This search looks for the pressure that gives YZn (CsCl type) a density of 6.16 g/cm³, to within 0.01 g/cm³. Each run is an LDA calculation in Quantum ESPRESSO. The possible settings are 0, 0.5, 1 and 2 GPa. Values between them were not calculated.

The first run, at 2 GPa, gives 6.29 g/cm³. So far the value was too high. The search moved to 0.5 GPa because pressure raises the density. This run gave 6.17 g/cm³. This is close enough to the target. The search took two runs in all.